## Target mean nearest-neighbour distance for CoPdSi4 (R-3m) and the strain along [0001] under uniaxial stress that gets there

Aim: find the strain along [0001] under uniaxial stress at which CoPdSi4 (R-3m) has a mean nearest-neighbour distance of 2.3287 Å, within 0.0006 Å. The runs use PET-MAD-S 1.6 in UPET. Worth bearing in mind that runs are limited to -3, -2, -1 and 0 %.

At 0 % the calculation returns 2.3378 Å. Current result too high. Physically, stretching a crystal usually moves its atoms apart. That points towards -2 %, which returns 2.3283 Å. That is near enough to 2.3287 Å. Search finished after two runs.